Finding a crystal with a given volume per atom among crystals that contain rubidium

We look for a crystal among 11 crystals that contain rubidium whose volume per atom is 17.0 Å³, to within 0.8 Å³. Candidates are calculated one by one with PET-MAD-S 1.6 in UPET 0.3.1. The mean atomic mass of each candidate is already known and is listed below.

| candidate | mean atomic mass (u) |
|---|---|
| RbKMg4As2S2 (C222) | 44 |
| RbInPbP2 (P-4m2) | 94 |
| Rb2O (antifluorite) | 62 |
| Rb2InAgBr5Cl (I4mm) | 83 |
| RbKZrF6 (P-3m1) | 37 |
| CsRbYTlCl6 (F-43m) | 72 |
| RbHgBr3 (cubic perovskite) | 105 |
| RbBiS2 (R-3m) | 90 |
| CsRbPb2Br6 (P4/mmm) | 111 |
| Rb4TaGaF12 (P-3m1) | 46 |
| CsRbPdCl6 (F-43m) | 60 |

The choice is guided by what earlier results show for crystals that contain rubidium: where the mean atomic mass is higher, the volume per atom is mostly larger as well.

The search begins with RbBiS2, and the result is 29.0 Å³. Since the result exceeds the target, the next choice is Rb4TaGaF12, whose mean atomic mass of 46 u is lower. It yields 17.0 Å³. So this is the crystal that was looked for, and no further candidates need to be checked.